# Locating, among crystals of space group Imm2 that contain nitrogen, a crystal of given band gap

Among 9 crystals of space group Imm2 that contain nitrogen, I looked for one with a band gap of 2.1 eV within 0.1 eV, calculating the band gap with LAK in VASP for one candidate at a time. The crystal structures were relaxed beforehand with r2SCAN.

For all candidates the mean atomic mass is available beforehand. I list it in the following table.

\begin{tabular}{lr}
\hline
candidate & mean atomic mass (u) \\
\hline
Hf2Ti3C2N3 & 57 \\
Y3AlInN5 & 48 \\
La2Sc2Ga2InN7 & 51 \\
Sc2Al2Ga2InN7 & 35 \\
TiMo3N2 & 61 \\
Lu2Sc2Ga2InN7 & 57 \\
ZrHf2CN2 & 81 \\
YSc2In2N5 & 48 \\
ZrHf2Ti2N5 & 61 \\
\hline
\end{tabular}

I chose candidates using a trend seen in earlier results for crystals of space group Imm2 that contain nitrogen: those with a higher mean atomic mass mostly have a smaller band gap.

I began with YSc2In2N5 and found a band gap of 1.8 eV.

Since the result is below the target, the next candidate was Sc2Al2Ga2InN7, with a lower mean atomic mass of 35 u. This gave 2.1 eV.

This agrees with 2.1 eV within the tolerance, so no further candidates needed to be examined.